Pressure as a control parameter for the mean nearest-neighbour distance of Fe3Co3Ni2 (Pmmm)

The pressure at which the mean nearest-neighbour distance of Fe3Co3Ni2 (Pmmm) reaches 2.4639 Å, within 0.0030 Å, was determined from PET-OMat-S calculations performed with UPET 0.3.1. Only the settings 0, 2, 4 and 6 GPa could be sampled in the calculations.

The first calculation, performed at 0 GPa, yielded 2.4788 Å.

The value obtained so far was too high. Since pressure usually brings the atoms closer together, the search moved to 4 GPa, which gave 2.4634 Å. With this value, the target is reproduced within the tolerance, and the search was terminated.